Searching among films with (100) faces that contain tin for a given work function

We have 13 films with (100) faces that contain tin and want one with a work function of 4.47 eV, allowing 0.06 eV. Calculations with PBEsol in the unnamed plane-wave code are made for one candidate at a time. Earlier calculations have already provided the mean nearest-neighbour distance for all candidates. They are collected in the following table.

```
candidate,crystal structure,film,mean nearest-neighbour distance (Å)
TaGe4Sn3(100),–,"11 Å, Ta at the surface",2.60
AlCu4Ag2Sn(100),–,"9 Å, Al at the surface",2.60
AuSnAs(100),C2,16.7 Å,2.54
In3Tl2Sn5Bi5(100),–,"9 Å, Tl at the surface",3.24
In3Hg2Sn5Bi5(100),–,"9 Å, Hg at the surface",3.11
Ge2SnPb2C(100),I-4m2,6.2 Å,2.40
Cu2AgSn(100),Pmn2_1,4.4 Å,2.61
CuAuSn(100),I4/mmm,4.1 Å,2.59
Na2ZrSn(100),–,"10 Å, Zr at the surface",3.12
InSnBi(100),–,"9 Å, In at the surface",3.21
WGeSn(100),C2/m,8.6 Å,2.73
CuAuSn8(100),C222,6.4 Å,2.63
Li7Sn2(100),Cmmm,9.7 Å,2.70
```

We let earlier results for films with (100) faces that contain tin guide the choice. In those, a larger mean nearest-neighbour distance mostly came with a smaller work function. Starting with In3Tl2Sn5Bi5(100), we obtain 3.96 eV. This is too low, so we turn to a crystal with a smaller mean nearest-neighbour distance: In3Hg2Sn5Bi5(100), whose mean nearest-neighbour distance is 3.11 Å. It gives 4.10 eV. A linear estimate from the last two results points to a mean nearest-neighbour distance of about 2.77 Å. Of those left, WGeSn(100) is nearest at 2.73 Å. It gives 4.47 eV. The search is finished, since this crystal comes close enough to 4.47 eV. It took three runs.